The question considered here is the share of Sn replaced by Ge at which MgSn3O4 (single layer) attains a mean nearest-neighbour distance of 2.08 Å, with a tolerance of 0.01 Å. Calculations with PBEsol, carried out in SIESTA 5.4.2, are used to answer it. Calculations are available only at 0, 33.3, 66.7 and 100 %.

Starting at 66.7 %, the calculation gives 2.05 Å. This is below the target. As a single run does not show which direction to take, a second run is made at 0 %. It gives 2.10 Å. A straight line through the last two runs reaches the target at about 27 %. The nearest available setting lies at 33.3 %, where the result is 2.08 Å. The value is thus close enough to the target of 2.08 Å, and the search concludes.